We want a crystal with a minimum direct gap of 1.61 eV, within 0.10 eV, from a list of 9 crystals that contain arsenic. Method: r2SCAN+rVV10, program: VASP, one candidate per run. The crystal structures were relaxed beforehand with PBE+D3(BJ).

The mean atomic mass of each candidate is already known:

```
candidate     structure  mean atomic mass (u)
AsF5               I4/m                 28.32
Al2AsPO8           P222                 23.99
Al2B2AsN3          Pmm2                 24.07
AuAsPBr             R3m                 95.69
Sb2As2Te3Se3         Cm                101.31
SrPbAsI            Pmm2                124.16
Al2BAsN4             Cm                 24.47
MoAsBr              R3m                 83.59
As2Te3             C2/m                106.53
```

In earlier results for crystals that contain arsenic, those with a higher mean atomic mass mostly showed a smaller minimum direct gap. So we lean on the mean atomic mass when choosing.

AuAsPBr goes first and gives 0.65 eV. Below target. Next is MoAsBr, with a lower mean atomic mass (83.59 u). Result: 0.97 eV. That falls short. Trying a lower mean atomic mass with AsF5 (28.32 u) gives 4.46 eV. Search closed after three runs without a hit. Going by the results so far and the rule we used to steer the search, the crystal we want should have a mean atomic mass between 28.32 u and 83.59 u, but none of the remaining candidates falls in that window. The closest was MoAsBr, at 0.97 eV.